We searched for the biaxial strain in the (0001) plane at which the density of AlB5N6 (R32) equals 2.49 g/cm³ to within 0.01 g/cm³. All runs used PBE+D3(BJ) as implemented in Quantum ESPRESSO. Calculations are available only at -2, -1, 0, +1 and +2 %.

A first calculation at −1 % yielded 2.44 g/cm³.

So far the result is too low. It is known that stretching a crystal usually lowers its density. The search therefore moves to −2 %. There the value is 2.49 g/cm³. This lies within the tolerance of the target value. No further runs are needed.